**Pressure as a control parameter for the density of TiCu (P4/nmm)**

At which pressure does the density of TiCu (P4/nmm) come to 6.90 g/cm³, within 0.04 g/cm³? This is determined from PBEsol calculations carried out in GPAW. Within the present scheme, calculations are possible exclusively at 0, 5, 10, 15 and 20 GPa.

Starting at 0 GPa, the calculation returns 6.67 g/cm³. The current value is too low. It is known that pressure raises the density. The search therefore moves to 10 GPa, which yields 7.08 g/cm³. From a linear estimate based on the last two runs, the target lies at about 5.6 GPa. The next run is therefore made at 5 GPa, the nearest available setting, and gives 6.88 g/cm³. The target, 6.90 g/cm³, is thus reached within the tolerance after three runs.